The aim was to find the biaxial strain in the (100) plane for which the volume per atom of TiSi2O6 (C222) equals 15.1 Å³ to within 0.1 Å³. To this end, rigid-ion Morse calculations were run with LAMMPS 22 Jul 2025. Calculations can be performed only at the following settings: -2.4, -1.2, 0, +1.2 and +2.4 %.

The search was started at 0 %. The result was 15.5 Å³. So far the result is too high. It is known that stretching a crystal usually gives it more volume. Accordingly, −2.4 % is chosen as the next setting, and 15.1 Å³ is obtained. The target of 15.1 Å³ is thus met within the tolerance, and the search is ended after two runs.